We search 12 crystals that contain tellurium for one with a shear modulus of 30.6 GPa to within 0.6 GPa, computing each candidate in turn with Stillinger-Weber in LAMMPS.

Previous calculations provide the following values of mean nearest-neighbour distance for the candidates:

```
candidate       structure  mean nearest-neighbour distance (Å)
Zn3Cd3Te2Se2S2         Pc                               2.4845
Hg8Te6SeS            Pmm2                               2.6872
ZnHg4Te5             Imm2                               2.7350
Zn4TeSe2S              P1                               2.4356
Cd2Hg2Te3Se            Pm                               2.7180
Cd4Hg4Te6SeS         Pmm2                               2.6841
Hg6Te5S             P-4m2                               2.7379
Cd6TeSe3S2           P3m1                               2.5888
ZnHgTeS             P-4m2                               2.5152
ZnCd3Te2SeS          Pmm2                               2.5659
ZnCd3Te2Se2            Pm                               2.5899
Hg3Te2S              P3m1                               2.6610
```

Among crystals that contain tellurium, previous calculations indicate that those with a larger mean nearest-neighbour distance tend to have a lower shear modulus. The search uses this trend.

We start with Zn4TeSe2S, which gives 33.7 GPa. The result exceeds the target. We turn to Zn3Cd3Te2Se2S2, whose mean nearest-neighbour distance is larger at 2.4845 Å, and obtain 30.9 GPa. No further candidates need to be examined, since this crystal meets the tolerance.